The strain along [100] under uniaxial stress required for a chosen mean nearest-neighbour distance in CuInS2 (P-4m2)

We wish to determine the strain along [100] under uniaxial stress for which CuInS2 (P-4m2) has a mean nearest-neighbour distance of 2.3368 Å, allowing a tolerance of 0.0006 Å. Each trial is a calculation with PBEsol, carried out in the unnamed plane-wave code. Only the settings -2, -1, 0, +1 and +2 % may be used for runs. Intermediate values are not accessible.

At 0 %, the initial run gives 2.3344 Å.

Because stretching a crystal usually moves its atoms apart, a result that is too low tells us on which side of the current setting to look. The next run uses +2 % and yields 2.3391 Å.

A straight line through the last two runs reaches the target at about +1.0 %. The nearest available setting is +1 %, which gives 2.3368 Å.

This lies within the tolerance of the target, and the search ends here after three runs.